The question was which of 11 crystals that contain tin had a band gap of 1.387 eV, within 0.090 eV. We calculated the band gap one candidate at a time, with LDA in the unnamed plane-wave code. Each candidate had a volume per atom from previous calculations. These values are listed below.

```
candidate      structure  volume per atom (Å³)
CePdSn      half-Heusler                  23.6
CdSn5Se6            Cmm2                  25.5
HfSnPb2O6           C2/m                  13.2
TaSn2BiO6           I4/m                  14.1
CuAuSn8             C222                  23.4
WSnO5               I4mm                  18.2
Si2Ge3Sn            P3m1                  23.0
SiGe2SnPb8        I4/mmm                  29.4
SnO                 Cmce                  16.5
ScPdSn      half-Heusler                  20.5
Si7SnC8            F-43m                  10.8
```

The choice followed earlier results for crystals that contain tin. In these, the band gap was mostly smaller where the volume per atom was larger. A first calculation on CdSn5Se6 gave a band gap of 0.000 eV. Too low. The next candidate needed a smaller volume per atom. SnO had 16.5 Å³ and gave 1.141 eV. A straight line through the last two results put the target at a volume per atom of about 14.6 Å³. Of the crystals left, TaSn2BiO6 came nearest, with 14.1 Å³. It gave 1.039 eV. The result for TaSn2BiO6 moved away from the target. This went against the rule of thumb. So volume per atom was not all that counted. The search went on. To raise the result, a candidate with a smaller volume per atom is selected: Si7SnC8 (10.8 Å³), giving 1.397 eV. The crystal matched the target. We stopped here.